At what biaxial strain in the (100) plane does the volume per atom of ZnHgTeSe (Pmm2) reach 28.23 Å³, to within 0.03 Å³? We answer this with calculations using PBE+D3 in GPAW 26.7.0. It should be borne in mind that the computations are limited to -1, -0.5, 0, +0.5 and +1 %.

We begin at 0 % and obtain 28.54 Å³. As the current value is too high and stretching a crystal usually gives it more volume, the search moves to -1 %. This gives 28.25 Å³. That result is close enough to the target of 28.23 Å³, and the search ends after two runs.